**Finding a crystal with a chosen band gap among crystals of space group Cm**

Here we have 13 crystals of space group Cm, and we look for one with a band gap of 3.179 eV, within 0.100 eV. The band gap is calculated for one candidate at a time with PBE0 in the unnamed code. A different method, PBEsol, was used earlier to relax the crystal structures.

For every candidate, the mean atomic mass is known in advance:

| candidate | mean atomic mass (u) |
|---|---|
| Sc2Al3BN6 | 22 |
| Sc2AlGaSiO8 | 26 |
| Zn5HgSe2S4 | 68 |
| ZnCd2HgS4 | 77 |
| Sc3Al2InN6 | 32 |
| Hg3SeS2 | 124 |
| MgZnO2 | 30 |
| Sc3AlGaInN6 | 36 |
| ScInN2 | 47 |
| Zn3SeS2 | 57 |
| Sc2Al3GaN6 | 27 |
| Mg2ZnHgS4 | 55 |
| MnCdSe2 | 81 |

We can use a trend seen in earlier results for crystals of space group Cm. Those with a higher mean atomic mass mostly have a smaller band gap, which tells us where to look.

For MnCdSe2, the first one we try, the band gap is 2.855 eV. That is too low, so next we try a crystal with a lower mean atomic mass: ZnCd2HgS4, whose mean atomic mass is 77 u. It gives 2.053 eV. This time the rule of thumb did not work: the result for ZnCd2HgS4 moved away from the target. Other things besides the mean atomic mass matter, and the search goes on. We are below the target, which points to a lower mean atomic mass. The next candidate is Mg2ZnHgS4, with a mean atomic mass of 55 u, and it gives 2.916 eV. With a straight line through the last two results, the target should be at a mean atomic mass of about 48 u. Nearest to that among the rest is ScInN2, at 47 u, which gives 3.221 eV. This crystal matches the target of 3.179 eV, so we are done after four runs.